### Which of the crystals of space group P3m1 that contain carbon meets the bulk modulus target

Target: a bulk modulus of 169.33 GPa, within 8.00 GPa, among 12 crystals of space group P3m1 that contain carbon. Calculations run one candidate at a time, with MACE-MPA-0 in MACE.

Earlier calculations give the formation energy of every candidate:

| candidate | formation energy (eV/atom) |
|---|---|
| Si7SnC8 | -0.09 |
| Si20Sn3C | 0.12 |
| TaNbVC3 | -0.50 |
| Si4Ge2SnC3 | 0.05 |
| TiAl2Mo3C2 | -0.36 |
| Ta3Nb3CN2 | -0.75 |
| TaVC | -0.56 |
| Ge11C | 0.22 |
| SrZrCO | -1.49 |
| PtSi5SnC5 | -0.03 |
| Ge3Pb2C | 0.55 |
| TaVCN | -0.56 |

Earlier results for crystals of space group P3m1 that contain carbon show that those with a higher formation energy mostly have a lower bulk modulus. This guides the choice.

First candidate: Ge3Pb2C, with a bulk modulus of 40.39 GPa. To raise the result, the next crystal has a lower formation energy: Si7SnC8, at -0.09 eV/atom. Its calculation gives 203.60 GPa. A straight line through the last two results puts the target at a formation energy of about 0.04 eV/atom. Of those left, Si4Ge2SnC3 comes nearest (0.05 eV/atom) and gives 97.67 GPa. A linear estimate from the last two results points to a formation energy near -0.04 eV/atom. The closest remaining candidate is PtSi5SnC5, at -0.03 eV/atom, which gives 165.80 GPa. Found after four runs: this crystal is within the tolerance of the target value.